We look among 13 crystals of space group Cm that contain arsenic for one with a formation energy of −0.086 eV/atom, within 0.020 eV/atom. The formation energy is calculated with PBEsol in VASP, one candidate after another.

As a starting point, earlier calculations supply the volume per atom of each candidate, summarised below.

| candidate | volume per atom (Å³) |
|---|---|
| Al2InSb2As | 28.62 |
| Ga4SbAsP2 | 22.70 |
| Al3InAs4 | 24.12 |
| AlIn2BiAs2 | 29.09 |
| Al2InBAs4 | 21.62 |
| Al4In2As3P3 | 23.21 |
| GaInBiAs | 29.79 |
| GaIn4Sb2As3 | 29.42 |
| SbAsTe2Se | 27.76 |
| Ga2AsP | 21.32 |
| Ta5SbAs3 | 18.57 |
| MgVAsO6 | 12.44 |
| Al7InSb4As2P2 | 25.80 |

The search is guided by a trend seen in earlier results for crystals of space group Cm that contain arsenic, namely that those with a larger volume per atom mostly also have a higher formation energy. The first candidate is Ta5SbAs3. Its formation energy is −0.466 eV/atom. Too low. Following the rule of thumb, we move to a larger volume per atom and calculate Ga4SbAsP2 (22.70 Å³), which gives −0.260 eV/atom. A linear estimate based on the last two points places the target at a volume per atom of roughly 26.19 Å³. We therefore calculate Al7InSb4As2P2, whose volume per atom of 25.80 Å³ is closest, and obtain −0.239 eV/atom. The result lies below the target, and we therefore turn to a crystal with a larger volume per atom: SbAsTe2Se, whose volume per atom is 27.76 Å³. It gives −0.105 eV/atom. With this value inside the tolerance, the search is complete after four runs, and this crystal is the one sought.